# Which biaxial strain in the (001) plane gives the wanted in-plane stress for LaCeMg2 (Heusler)

For LaCeMg2 (Heusler), I need the biaxial strain in the (001) plane that brings the in-plane stress to 0.259 GPa, within 0.040 GPa. The runs use PBEsol in VASP. The available settings are -1, -0.5, +0.5 and +1 %, and nothing in between.

I start at +1 %. It gives 0.382 GPa. Current result: too high. Because more stretching needs more tensile stress, the next setting is -0.5 %. It gives -0.193 GPa.

Drawing a straight line through the last two results, I expect the target at about +0.68 %. At +0.5 %, the nearest setting, the result is 0.191 GPa. Neither +0.5 % nor +1 % is within the tolerance, although the target falls between their results. Closest: +0.5 %, giving 0.191 GPa. Linear interpolation puts 0.259 GPa at about +0.68 %.

For reference, I list the runs above in chronological order.

| strain (%) | in-plane stress (GPa) |
|---|---|
| 1 | 0.382 |
| -0.5 | -0.193 |
| 0.5 | 0.191 |